# Finding a crystal with a given band gap among crystals of two elements

The aim is to find, among 14 crystals of two elements, one with a band gap of 3.94 eV, within a tolerance of 0.20 eV. The calculations use mBJ in VASP and are done one candidate at a time. The atomic positions and cell shapes were taken from a prior relaxation with PBE.

The mean atomic mass of each candidate is already known and is listed below.

```json
[
  {"candidate": "GaN", "structure": "zinc blende", "mean atomic mass (u)": 41.87},
  {"candidate": "MgO", "structure": "Pm-3n", "mean atomic mass (u)": 20.15},
  {"candidate": "GeO2", "structure": "Cc", "mean atomic mass (u)": 34.88},
  {"candidate": "CoSi", "structure": "P2_13", "mean atomic mass (u)": 43.51},
  {"candidate": "SnF2", "structure": "P4_12_12", "mean atomic mass (u)": 52.24},
  {"candidate": "Si5Sn", "structure": "P3m1", "mean atomic mass (u)": 43.19},
  {"candidate": "Sc2O3", "structure": "C2/m", "mean atomic mass (u)": 27.58},
  {"candidate": "SnO2", "structure": "Pbcn", "mean atomic mass (u)": 50.24},
  {"candidate": "MgO", "structure": "wurtzite", "mean atomic mass (u)": 20.15},
  {"candidate": "Ga2O3", "structure": "Pbcn", "mean atomic mass (u)": 37.49},
  {"candidate": "CdSe", "structure": "zinc blende", "mean atomic mass (u)": 95.69},
  {"candidate": "SnO2", "structure": "P3_221", "mean atomic mass (u)": 50.24},
  {"candidate": "SrSe", "structure": "rock salt", "mean atomic mass (u)": 83.30},
  {"candidate": "HgTe", "structure": "zinc blende", "mean atomic mass (u)": 164.09}
]
```

In earlier results for crystals of two elements, the band gap was mostly smaller when the mean atomic mass was higher. The next candidate is chosen with this in mind.

The search begins with SnO2 (Pbcn), and the result is 2.47 eV. Too low. Moving to a lower mean atomic mass, the search takes MgO (Pm-3n), at 20.15 u, which returns 5.40 eV. A linear estimate from the last two results points to a mean atomic mass of about 35.14 u. The closest candidate left is GeO2, at 34.88 u. It gives 5.97 eV. This did not go as the rule of thumb suggested: GeO2 is further from the target. The mean atomic mass is only part of the picture, so we continue. Since the result exceeds the target, the next choice is CoSi, whose mean atomic mass of 43.51 u is higher. It yields 0.00 eV. Since the value falls short of the target, GaN was taken next because of its lower mean atomic mass of 41.87 u. The result is 2.70 eV. The value lies below the target. The next candidate, Ga2O3, has a lower mean atomic mass of 37.49 u and yields 4.11 eV. The search therefore ends with this crystal.